For a set of 13 crystals of space group P6/mmm that contain fluorine, a candidate with a density of 2.7 g/cm³, within 0.3 g/cm³, was sought. The calculations were performed with VASP and PBE, one candidate at a time. The mean atomic mass of each candidate, which is already known, is listed in the following table.

```
candidate  mean atomic mass (u)
Lu3Y2F                    120.3
Y2SiF2                     48.8
LaSc2F                     62.0
Sr3CdF2                    68.9
Be3CdF2                    29.6
SnF3                       43.9
AlClF2                     25.1
NaF2                       20.3
TaNb3F2                    82.9
Ge5F                       63.7
K2F                        32.4
YPt3F2                    118.7
Lu3F2                     112.6
```

Earlier results for crystals of space group P6/mmm that contain fluorine show that those with a higher mean atomic mass mostly have a higher density. This trend was used to guide the choice of candidates. The search was started with Ge5F, giving 6.1 g/cm³. This result is too high, so a crystal with a lower mean atomic mass was chosen next: NaF2, whose mean atomic mass is 20.3 u. It gave 2.6 g/cm³. This crystal is therefore the one that was sought, and the search was ended.